Selection of a crystal with a specified volume per atom from crystals that contain palladium

Among 9 crystals that contain palladium, one with a volume per atom of 11.431 Å³, within 0.300 Å³, was sought. The volume per atom was calculated for one candidate at a time with GPAW 26.7.0 at the r2SCAN level.

Known values of the mean atomic mass for the candidates are listed as follows.

```
candidate	mean atomic mass (u)
Au3PdSn (P3m1)	163.21
Be5Pd (F-43m)	25.25
InAu3Pd (P3m1)	162.43
BePd (CsCl type)	57.72
LaPd2Ge2 (I4/mmm)	99.40
CaPd (CsCl type)	73.25
Au2PdPt (P-6m2)	173.86
Li2CdPd (Heusler)	58.18
NbPd3 (I4/mmm)	103.04
```

For crystals that contain palladium, it was found earlier that the volume per atom is mostly larger where the mean atomic mass is higher. This trend is used in selecting candidates.

The first candidate was CaPd, for which a volume per atom of 21.706 Å³ was obtained.

The value exceeds the target. Accordingly, Be5Pd, whose mean atomic mass is lower at 25.25 u, was calculated next and yielded 8.979 Å³.

A result below the target was obtained, so BePd was selected, having a higher mean atomic mass of 57.72 u. The calculation gave 11.222 Å³.

This crystal is therefore the one that was sought, and the search is ended.